The aim is to find, among 10 films that contain aluminium, one with an ionisation energy of 5.893 eV (tolerance 0.070 eV). Each candidate is calculated in turn with HSE06@PBE in GPAW. The geometries come from an earlier r2SCAN relaxation. Earlier calculations give the band gap of each candidate:

```
candidate	crystal structure	film	band gap (eV)
AlIn2As2P(010)	Imm2	6.2 Å	1.179
Al4GaP5(100)	Imm2	7.8 Å	2.175
Al2GaAsP2(11-20)	P3m1	3.9 Å	2.839
AlGa4As4P(100)	Imm2	6.0 Å	0.924
AlB2N3(010)	Cc	12.1 Å	3.806
Al2SbP(11-20)	P3m1	18.4 Å	1.293
InAlN2(11-20)	P3m1	5.0 Å	1.653
AlAgO2(010)	Pna2_1	6.9 Å	2.379
AlGa2AsP2(11-20)	P3m1	5.9 Å	1.121
AlPO4(110)	C222_1	10.2 Å	7.163
```

Earlier results show that, for films that contain aluminium, the ionisation energy is mostly higher when the band gap is larger. This guides which candidate comes next.

First up is AlGa4As4P(100): 5.569 eV.

Below the target, hence Al2SbP(11-20) next, whose band gap of 1.293 eV is larger. Result: 4.925 eV.

Al2SbP(11-20) took the value further from the target despite its band gap, so the rule of thumb has limits here. We continue. Since the value is too low, we pick Al2GaAsP2(11-20) with its larger band gap (2.839 eV) and obtain 6.251 eV.

The last two results, joined by a straight line, suggest a band gap of roughly 2.422 eV. The remaining candidate nearest to it, AlAgO2(010) at 2.379 eV, yields 7.105 eV.

With AlAgO2(010), the value went the wrong way, which shows that the band gap is not the only factor. We go on. Since the value is too high, we pick InAlN2(11-20) with its smaller band gap (1.653 eV) and obtain 5.931 eV.

This lies close enough to the target of 5.893 eV, which makes this crystal the answer.